This section looks for one among 14 crystals that contain platinum with a mean nearest-neighbour distance of 2.5150 Å, within 0.0200 Å. Candidates are calculated one at a time with PBEsol in SIESTA.

The table lists each candidate with its mean atomic mass, which is already known.

| candidate | structure | mean atomic mass (u) |
|---|---|---|
| LaPt2 | cubic Laves | 176 |
| FePt3 | R-3m | 160 |
| Li2GaPt | F-43m | 70 |
| VPt | Pmma | 123 |
| PtRu | P4/mmm | 148 |
| K2PtI6 | P4/mnc | 115 |
| TiAlCoPt | P4mm | 82 |
| V2NiPt3Si2 | Pm | 100 |
| ScPt3B | Pm-3m | 128 |
| PtGe2 | Pnnm | 113 |
| PtSn | NiAs type | 157 |
| CoCu4Pt | R-3m | 85 |
| InPtSn | half-Heusler | 143 |
| PtAs2 | Pa-3 | 115 |

Earlier work on crystals that contain platinum gives a rule. A higher mean atomic mass mostly means a larger mean nearest-neighbour distance. The search follows this rule.

VPt is the first candidate. Its mean nearest-neighbour distance is 2.6514 Å. The value is too high. So the search moves to a lower mean atomic mass. The next candidate is V2NiPt3Si2 (100 u), which gives 2.3919 Å. On a straight line through the last two points, the target lies at a mean atomic mass of about 111 u. PtGe2, with 113 u, is nearest among those left. Its result is 2.5110 Å. This crystal fits. Three runs were made in all.